Biaxial strain in the (001) plane needed to reach a target in-plane stress in MgGeSb2 (Pna2_1)

The task is to find the biaxial strain in the (001) plane at which MgGeSb2 (Pna2_1) has an in-plane stress of 0.840 GPa, to within 0.080 GPa. The calculations use PBEsol in VASP. Keep in mind that runs exist only for -1, -0.5, +0.5 and +1 %, so the answer must be one of these settings.

The search starts at +0.5 %, and the value there is 0.410 GPa.

Because more stretching needs more tensile stress, a result that is too low tells us which side to search on. The next run uses +1 % and gives 0.808 GPa. The value is within the tolerance, which completes the search after two runs.